Which of 10 silver-doped crystals has a substitution energy of 2.033 eV, within 0.100 eV? We calculate the substitution energy with PBE in the unnamed plane-wave code, one candidate at a time.

The table below gives the change in volume per atom for each candidate, taken from earlier calculations.

\begin{tabular}{lrrr}
\hline
candidate & crystal structure & defect & change in volume (\%) \\
\hline
AlInHgSe2S2 & C2 & Ag-doped, cell of 35 atoms & -0.450 \\
MgGeO3 & R-3 & Ag-doped, cell of 40 atoms & 2.200 \\
CoSi & CsCl type & Ag-doped, cell of 32 atoms & 3.190 \\
In2Au & antifluorite & Ag-doped, cell of 24 atoms & 0.156 \\
Al4CuIr & R-3m & Ag-doped, cell of 24 atoms & 1.313 \\
GaCd2CuS4 & I-42m & Ag-doped, cell of 40 atoms & 1.416 \\
Os & hcp & Ag-doped, cell of 36 atoms & 0.459 \\
Al2Ir & P4/mmm & Ag-doped, cell of 24 atoms & 1.634 \\
CdS & wurtzite & Ag-doped, cell of 36 atoms & -0.510 \\
FeNi6Pt & P4/mmm & Ag-doped, cell of 32 atoms & 0.341 \\
\hline
\end{tabular}

Among silver-doped crystals, a larger change in volume per atom usually goes with a higher substitution energy, according to earlier results. This helps us decide which candidate to try next.

The first candidate is Ag-doped In2Au, and its substitution energy comes out at 0.657 eV.

We are too low, which points to a crystal with a larger change in volume per atom. With 1.313 %, Ag-doped Al4CuIr fits, and it gives 2.054 eV.

This is the crystal that meets the target, found after two runs.